The search covers 11 crystals that contain cadmium. For each candidate, the unnamed code calculates the elastic constant C11 with r2SCAN+D3(BJ). The target is 39.5 GPa, with a tolerance of 8.0 GPa.

For each candidate, the mean nearest-neighbour distance is already known from earlier calculations. The table shows these values.

```
candidate    structure  mean nearest-neighbour distance (Å)
CdPSe3             R-3                               2.3150
Zn2Cd4TeS5        P3m1                               2.4520
Cd3TeS2          I-4m2                               2.5937
CdSnP2           I-42d                               2.5249
Zn3CdS4          P-43m                               2.3565
Na6CdI8          Fm-3m                               3.1097
TiCd2SiO6        Fm-3m                               1.9496
ZnGaIn3CdO8        R3m                               2.0554
Zn3CdTe4         P-43m                               2.6634
Sc3ZnGaCdO8        R3m                               2.0321
CdAsSe3            R-3                               2.4121
```

For crystals that contain cadmium, earlier results show a trend. Where the mean nearest-neighbour distance is larger, the elastic constant C11 is mostly lower. The choice of candidates follows this trend.

1. The first calculation is for CdSnP2. The elastic constant C11 is 95.0 GPa.
2. The target is lower than this result. The next choice is Zn3CdTe4, whose mean nearest-neighbour distance is larger, at 2.6634 Å. It gives 67.7 GPa.
3. The value exceeds the target. A crystal with a larger mean nearest-neighbour distance is chosen next: Na6CdI8, at 3.1097 Å. It gives 34.8 GPa.

Its result matches the target of 39.5 GPa within the tolerance. This crystal is the one sought.